The question here concerns ZrHf2TiO8 (Pmm2): for what pressure is its lattice parameter b equal to 6.977 Å, within 0.002 Å? I address it with PET-OMAD-S+D3(BJ), as implemented in UPET. Calculations are available only at the following settings: 0, 1.5, 3 and 4.5 GPa.

A first calculation at 0 GPa yields 7.007 Å.
The search has so far produced a value that is too high. As pressure usually shortens the lattice parameters, the setting to try next is 3 GPa. Its result is 6.977 Å.
This lies within the tolerance of the target, so I end the search here, after two runs.